For VSe2 (CdI2 type), the question is which biaxial strain in the (0001) plane gives a mean nearest-neighbour distance of 2.473 Å, within 0.001 Å. Calculations with PBE+D3(BJ), run in the unnamed plane-wave code, are used to answer it. Keep in mind that runs exist only for 0, +0.75, +1.5 and +2.25 %, so the answer must be one of these settings.

A first calculation at +1.5 % yields 2.478 Å. Because stretching a crystal usually moves its atoms apart, a result that is too high tells us which side to search on. The next run uses +0.75 % and gives 2.473 Å. The value is within the tolerance, which completes the search after two runs.